On the biaxial strain in the (0001) plane required for a target Fermi velocity in AuPd (R-3m)

For AuPd (R-3m), the biaxial strain in the (0001) plane is sought at which the Fermi velocity comes to 5.231 ×10⁵ m/s, with a tolerance of 0.010 ×10⁵ m/s. Each run uses vdW-DF-cx as implemented in SIESTA. The available runs are restricted to the settings -0.5, 0, +0.5 and +1 %.

At 0 %, the first run yields 5.316 ×10⁵ m/s. The value is too high, but one run alone does not indicate the direction of change, so a second run follows at −0.5 %, giving 5.410 ×10⁵ m/s. From the last two runs, a linear estimate puts the target at approximately +0.45 %. The next run is therefore at +0.5 %, the nearest setting available, and gives 5.232 ×10⁵ m/s. The result agrees with the target of 5.231 ×10⁵ m/s within the tolerance, so no further run is needed.

For reference, the complete sequence of runs is tabulated below.

| strain (%) | mean Fermi velocity (×10⁵ m/s) |
|---|---|
| 0 | 5.316 |
| −0.5 | 5.410 |
| 0.5 | 5.232 |